The strain along [100] under uniaxial stress at which the transverse strain of Zn3HgSe2S2 (Cm) equals -0.248 %, to within 0.040 %, is found by calculations in VASP 6.6.1 with r2SCAN. Only the following settings are available for calculation: -1.5, -0.75, +0.75 and +1.5 %.

First run: -0.75 %, result 0.223 %. The last result is too high, and a crystal that is stretched in one direction usually shrinks across it. Accordingly, +0.75 % is tried next. It yields -0.228 %. The result lies within the tolerance, and the search stops here, after two runs.